# Locating the strain along [100] under uniaxial stress at which B3PN2 (I-4m2) attains a target volume per atom

At what strain along [100] under uniaxial stress does B3PN2 (I-4m2) attain a volume per atom of 7.797 Å³, to within 0.020 Å³? Calculations with PET-OMat-S in UPET are used to answer this. Within this study, a crystal can be evaluated at 0, +1.5, +3 and +4.5 % only.

The search begins at 0 %, where the result is 7.683 Å³.

The result up to this point is too low. Given that stretching a crystal usually gives it more volume, the setting +3 % is examined next. It gives 7.841 Å³.

A straight line through the last two results reaches the target at about +2.2 %. The nearest available setting, +1.5 %, gives 7.763 Å³.

Although 7.797 Å³ lies between the results for +1.5 % and +3 %, which are adjacent among the available settings, neither result falls within the tolerance. Of the two, +1.5 % comes closest, with 7.763 Å³. Interpolating linearly gives an estimate of about +2.2 %.